Which of the crystals of space group P-31m has the wanted volume per atom

There are 10 crystals of space group P-31m to choose from. We want one with a volume per atom of 25.53 Å³, give or take 0.30 Å³. We calculate one candidate at a time with PBE in VASP. The table below gives the known mean atomic mass of every candidate.

| candidate | mean atomic mass (u) |
|---|---|
| ZrHf2S6 | 71 |
| NiH3 | 15 |
| GaAs3 | 74 |
| MgSn3S6 | 57 |
| CsH6 | 20 |
| HfSn2Te6 | 131 |
| V2MoS6 | 43 |
| Mg5NiS6 | 31 |
| Hf6F | 156 |
| Ga3Se | 72 |

Among crystals of space group P-31m, a higher mean atomic mass mostly goes with a larger volume per atom. This is known from earlier results. It guided my choice.

Our first candidate is V2MoS6, with a calculated volume per atom of 20.15 Å³. The result is below the target. The next candidate should have a higher mean atomic mass. We choose GaAs3, at 74 u. It gives 23.14 Å³. The value is too low, so the next crystal needs a higher mean atomic mass. We try HfSn2Te6 (131 u) and get 33.36 Å³. At this point no candidate is left to try in the expected range. The search rule and the earlier results put the mean atomic mass of the wanted crystal between 74 u and 131 u. The closest we found was GaAs3, at 23.14 Å³. The search ends without a crystal that fits.